Searching phosphorus-doped crystals for a target change in volume per atom

We sought to identify which of 13 phosphorus-doped crystals has a change in volume per atom of -1.12 %, to within 0.20 %, by calculating the change in volume per atom of one candidate at a time with MACE-MPA-0 in MACE.

The distance to the site's neighbours of each candidate, as obtained in earlier calculations, appears in the table below.

| candidate | crystal structure | defect | mean distance to neighbours (Å) |
|---|---|---|---|
| CsLaS2 | R-3m | P-doped, cell of 28 atoms | 2.9028 |
| Cd6SeS5 | P-3m1 | P-doped, cell of 36 atoms | 2.7143 |
| SnSiO4 | P2_1 | P-doped, cell of 24 atoms | 2.2830 |
| TiO2 | Pbcn | P-doped, cell of 24 atoms | 2.1886 |
| In2Ge2O7 | Fd-3m | P-doped, cell of 44 atoms | 2.2695 |
| Si5Ge6Sn | P3m1 | P-doped, cell of 48 atoms | 2.3960 |
| Si3Ge | Fmm2 | P-doped, cell of 32 atoms | 2.3500 |
| InGaZnO4 | R3m | P-doped, cell of 28 atoms | 2.3434 |
| Zr5Te4 | I4/m | P-doped, cell of 27 atoms | 2.7062 |
| Al5InAs6 | P-3m1 | P-doped, cell of 36 atoms | 2.5711 |
| LaTaO4 | Cmc2_1 | P-doped, cell of 24 atoms | 2.3696 |
| Mg3BN3 | P4/mmm | P-doped, cell of 56 atoms | 2.3732 |
| Al2O3 | C2/m | P-doped, cell of 60 atoms | 2.2674 |

In previous work on phosphorus-doped crystals, crystals with a larger distance to the site's neighbours were found for the most part to have a smaller change in volume per atom. This observation informed the order in which candidates were examined.

We began with P-doped Al2O3, for which the change in volume per atom was calculated to be 2.03 %.

Since the value was too high, P-doped Al5InAs6 was calculated next, its distance to the site's neighbours of 2.5711 Å being larger. The result was -0.79 %.

The result lies above the target. The next candidate, P-doped Zr5Te4, has a larger distance to the site's neighbours (2.7062 Å) and gave -0.99 %.

As the value lies within the tolerance, this is the crystal sought, found after three runs.